**Which biaxial strain in the (010) plane brings Mo2SeS3 (Pmn2_1) to the target in-plane stress?**

Here we search for the biaxial strain in the (010) plane at which the in-plane stress of Mo2SeS3 (Pmn2_1) equals 6.4 GPa to within 0.7 GPa, using PET-MAD-S 1.6+D3(BJ) in UPET 0.3.1. We can only run the calculation at -3, -1.5, +1.5 and +3 %.

To begin with, we calculate at -1.5 % and get -4.3 GPa. The value so far is too low. Since more stretching needs more tensile stress, the next setting to try is +3 %, which gave 6.3 GPa. This is close enough to the target of 6.4 GPa, and the search ends after two runs.